Target: a band gap of 1.48 eV ± 0.01 eV for ScAl2InN4 (Imma). Setting varied: thickness of a film with (110) faces. Method: PBEsol in Quantum ESPRESSO. Runs are available only at 4.3, 6.5, 8.7 and 10.8 Å.

We begin at 6.5 Å and obtain 1.27 eV. Since the result lies below the target and the direction of change is not yet known, a second run follows at 8.7 Å: 1.43 eV. Moving on in the same direction to 10.8 Å gives 1.48 eV. This is within the tolerance, and the search ends.